## Which of the crystals that contain tantalum had the shear modulus we wanted

The question was which of 17 crystals that contain tantalum had a shear modulus of 87.5 GPa, within 5.0 GPa. We calculated the shear modulus one candidate at a time, with PET-OMAD-S in UPET 0.3.1. Here is the formation energy for each candidate, as known from earlier calculations.

\begin{tabular}{lrr}
\hline
candidate & structure & formation energy (eV/atom) \\
\hline
TaNbSb2 & Imm2 & -0.129 \\
TaWMo2 & Heusler & -0.124 \\
YTaGa3Ag3 & P-4m2 & -0.143 \\
TaNbSb4 & P2/m & -0.261 \\
TaW2N3 & R32 & -0.680 \\
TaNbAl6 & C2/m & -0.365 \\
Ta3Nb & P2/m & 0.000 \\
ZrTaSi & Fmmm & -0.727 \\
TiTa4WC6 & P3m1 & -0.607 \\
Ta5Nb3C8 & R3m & -0.668 \\
TaAl6W & C2/m & -0.224 \\
TiTaSiC & R3m & -0.694 \\
TaNbW2Si8 & Cmmm & -0.484 \\
TaTe4 & P4/mcc & -0.258 \\
TaCu3S4 & P-43m & -0.630 \\
HfTa2C3 & Immm & -0.838 \\
Ta2Nb3VC6 & C2/m & -0.611 \\
\hline
\end{tabular}

Earlier results for crystals that contain tantalum showed that those with a higher formation energy mostly had a lower shear modulus. We used that to guide the choice.

Our first calculation was for HfTa2C3 and gave a shear modulus of 162.1 GPa. With the result above the target, we chose TaNbW2Si8, which had a higher formation energy at −0.484 eV/atom, and got 138.2 GPa. Since the result was above the target, we moved to a higher formation energy and took TaAl6W (−0.224 eV/atom), which gave 73.8 GPa. Going by a straight line through the two latest results, we wanted a formation energy near −0.279 eV/atom. That pointed to TaNbSb4, with −0.261 eV/atom, which gave 68.3 GPa. For TaNbSb4 the value went the wrong way, which showed that formation energy did not tell the whole story. The search continued. To bring the value up, the next pick had a lower formation energy. It was TaNbAl6, whose formation energy was −0.365 eV/atom, and the result was 85.7 GPa. That matched 87.5 GPa, which made this the crystal we had been after.